In this example we search for a value of the biaxial strain in the (0001) plane. At that value, the mean nearest-neighbour distance of Ti (hcp) should be 2.8282 Å, give or take 0.0010 Å. We use PBEsol in VASP for every run. Only the following settings can be chosen for a run: -1.5, 0, +1.5 and +3 %.

First we try 0 %. We obtain 2.8360 Å. The target is lower than this. With only one run, the direction is unknown. So we also calculate at -1.5 %, which yields 2.8449 Å. Draw a straight line through the last two runs. It reaches the target at about +1.3 %. The nearest available setting is +1.5 %, which gives 2.8277 Å. We are done. The run at +1.5 % gives 2.8277 Å, close enough to 2.8282 Å. In total we needed three runs.